For InP (zinc blende), the minimum direct gap depends on biaxial strain in the (111) plane. The aim is a value of 1.20 eV, within 0.01 eV. The calculations are done with HSE06@PBE in GPAW. The structures came from an earlier relaxation. That relaxation used PBEsol. The settings at which a calculation may be performed are restricted to -0.75, 0, +0.75 and +1.5 %.

The first run is at 0 %. It gives 1.32 eV. The value is too high. With one run, the direction is open. A second run at +1.5 % yields 1.08 eV. A linear estimate puts the target near +0.75 %. The nearest setting available is +0.75 %. There the result is 1.20 eV. The target is met within the tolerance. That ends the search after three runs.